We look for the biaxial strain in its plane at which NbPtS4 (single layer) has a work function of 5.56 eV. A difference of 0.01 eV is allowed. The runs use PBE in VASP. Only a fixed set of settings can be used. These are 0, +1.2, +2.4 and +4.8 %.

The first run, at 0 %, gives 5.31 eV.

We started at an extreme setting. The value there is too low. This leaves settings on one side only. Next comes +1.2 %, with a result of 5.39 eV.

The linear estimate from the last two runs is about +3.7 %. The closest setting we can use is +4.8 %. There the result is 5.56 eV.

It is within the tolerance. So three runs were enough to reach the target.